Crystals that contain germanium: search by band gap

We search 14 crystals that contain germanium for one with a band gap of 1.195 eV, within 0.100 eV, and calculate each candidate in turn with HSE06 in the unnamed plane-wave code. We take the structures from an earlier relaxation with r2SCAN.

Below, each candidate comes with its known mean atomic mass.

```
candidate,structure,mean atomic mass (u)
Sr2SiGeN4,I-4,41
TiGeO4,Pmn2_1,31
Si3GeSn2N8,Pm,36
Ni3Pt5Si8Ge8,I4/mmm,82
Sr2SiGeO6,Fm-3m,37
Cu2GeS3,Cc,49
BaPdSiGe2,I4mm,83
Mo2SiGe,Cmmm,73
Mg2Ge,antifluorite,40
KAlGe,P4/nmm,46
ZnGeN2,Pna2_1,42
TiNiGe,P-62m,60
NiPt3Si4Ge4,P4/mmm,87
In2GeTe,I-42d,107
```

Earlier results for crystals that contain germanium suggest a rule of thumb. If the mean atomic mass is higher, the band gap is mostly smaller, and this steers the search. The first candidate is TiNiGe, and its band gap comes out as 0.000 eV. Too low, so we pick ZnGeN2, with a lower mean atomic mass of 42 u, and get 3.257 eV. Fitting a straight line to the last two results gives about 53 u for the mean atomic mass. The closest candidate left is Cu2GeS3 (49 u), which yields 1.206 eV. That makes this crystal the one we want, and we stop here.